The question is at which strain along [010] under uniaxial stress the minimum direct gap of ZnCdSeS (Pm) reaches 0.968 eV, within 0.008 eV. I answered it with calculations using revPBE+D3(BJ) in Quantum ESPRESSO 7.5. Before these runs, all structures were relaxed with r2SCAN. Runs were only possible at -2, -1, 0, +1 and +2 %, so the answer is limited to those points.

At 0 %, the first calculation comes out at 1.021 eV.

Since the value is too high and a single point gives no direction, I tried -1 % next, which gives 0.983 eV.

Since the change was in the right direction but too small, -2 % comes next, with 0.941 eV.

Neither -2 % nor -1 % gets within tolerance, although 0.968 eV lies between their results and no setting sits between them. Best of the two is -1 % with 0.983 eV. Linear interpolation suggests the target corresponds to about -1.4 %.